The question is at which biaxial strain in the (11-20) plane the in-plane stress of Nb2AlC (P6_3/mmc) reaches -7.7 GPa, to within 0.7 GPa. We answer it by calculation with PBEsol in VASP 6.6.1. We should keep in mind that runs can only be made at the following settings: -2, -1, +1 and +2 %.

The first calculation is done at -1 %. It gives -3.7 GPa. The value so far is too high. Since more stretching needs more tensile stress, the next setting should lie on the side this indicates, and so we take -2 %, which gives -7.5 GPa. The result is close enough to the target of -7.7 GPa, and no further runs are needed.